## What biaxial strain in the (001) plane gives ThIr2Si2 (P4/nmm) the volume per atom we are after

Our target is a volume per atom of 17.385 Å³ for ThIr2Si2 (P4/nmm), within 0.030 Å³, and the setting to vary is the biaxial strain in the (001) plane. Each run is a SevenNet-0 calculation in SevenNet 0.13.0. The calculations can only be run at a fixed set of settings, however: -1.5, 0, +1.5 and +3 %.

A first calculation at 0 % comes out at 17.561 Å³. Because stretching a crystal usually gives it more volume, a value that is too high points towards -1.5 %. Running that setting yields 17.374 Å³. The result is within the tolerance, so the search finishes after two runs. To hit 17.385 Å³ exactly, interpolation between the runs suggests a setting of about -1.41 %.